### Which of the crystals that contain yttrium has the wanted effective hole mass?

Here it is shown how one of 12 crystals that contain yttrium can be found with an effective hole mass within 0.02 mₑ of 2.76 mₑ. Each calculation is made with PBEsol in CP2K 2026.2 and covers a single candidate. Before these calculations, the crystal structures had been relaxed with PBE.

The table below gives the minimum direct gap for each candidate, as obtained in earlier calculations.

| candidate | structure | minimum direct gap (eV) |
|---|---|---|
| Y2Al3BN6 | P3m1 | 1.665 |
| LuYTa2O8 | P2 | 4.385 |
| LaYSc2O6 | R32 | 3.866 |
| Y2SO2 | P-3m1 | 3.214 |
| LuYAl2O6 | P4/mmm | 3.522 |
| YSc2AlN4 | I-4m2 | 0.332 |
| YAlN2 | C2/m | 2.015 |
| YSc2InN4 | R3m | 1.488 |
| YAl3B2N6 | P3m1 | 2.474 |
| Y2Sc3GaN6 | Cm | 0.744 |
| YSc2GaN4 | R3m | 1.408 |
| YSc2In2N5 | R3m | 1.078 |

The choice of candidates can be guided by earlier results for crystals that contain yttrium. In those, the effective hole mass was mostly larger when the minimum direct gap was larger.

The calculation is first made for YSc2AlN4, giving 0.32 mₑ. A larger minimum direct gap should bring the value up, so LuYTa2O8 is chosen, with 4.385 eV. Its result is 2.77 mₑ. This crystal is therefore the one that was looked for, and the search is complete.